We have 9 crystals that contain germanium, and we want the one whose effective hole mass comes to 1.264 mₑ, give or take 0.050 mₑ. Each candidate gets its own PBE+D3 calculation in CP2K 2026.2. The crystal structures were relaxed beforehand with PBE, and these calculations start from those structures. We start from what earlier calculations tell us about the band gap of each candidate:

| candidate | structure | band gap (eV) |
|---|---|---|
| Si6GeSnC8 | Cm | 0.85 |
| SiGeSn2O8 | P3 | 2.60 |
| Ge2N2O | Cmc2_1 | 2.65 |
| Li4SiGeS6 | Cm | 2.31 |
| GeSnN2 | Ima2 | 0.79 |
| Zn2GeSnN4 | Pc | 0.83 |
| Si3GeSn2N8 | Pm | 1.91 |
| In2Ge2O7 | C2/m | 1.67 |
| Ge2SiN4 | R3m | 1.87 |

Earlier results give a useful rule for crystals that contain germanium: where the band gap is larger, the effective hole mass is mostly larger as well. We let this guide the choice.

1. We start with SiGeSn2O8, and its effective hole mass comes out as 3.015 mₑ.
2. The result exceeds the target, so a smaller band gap is needed. Si6GeSnC8 has 0.85 eV and gives 0.561 mₑ.
3. With the value below the target, In2Ge2O7 is tried next for its larger band gap of 1.67 eV. The result is 1.232 mₑ.

That settles it: this is the crystal we were looking for, found after three runs.